### The ionisation energy of sheets that contain tungsten and the search for a target value

Here 8 sheets that contain tungsten are screened for an ionisation energy of 5.93 eV, within 0.03 eV. The ionisation energy of each candidate is computed separately with PBE0@PBE in GPAW. The geometries used here come from an earlier relaxation with PBE+D3(BJ). The table below lists the band gap for each candidate. The values come from earlier calculations.

```
candidate          form  band gap (eV)
W2Se3S         2 layers           2.33
WMoSe4         3 layers           2.14
WS2            4 layers           2.17
WSe2           3 layers           2.17
WMoTe4     single layer           2.31
WSeS       single layer           3.00
WMoS4          2 layers           2.44
W2SeS3         2 layers           2.54
```

Within sheets that contain tungsten, earlier results show a trend. Those whose band gap is larger mostly have an ionisation energy that is higher. This trend guides which candidate is taken next.

The first candidate, WMoTe4, gives 5.25 eV. Being below the target, this calls for a candidate with a larger band gap. WSeS, at 3.00 eV, gives 5.92 eV. The result meets the target of 5.93 eV within the tolerance. This crystal is the one sought, and the search ends after two runs.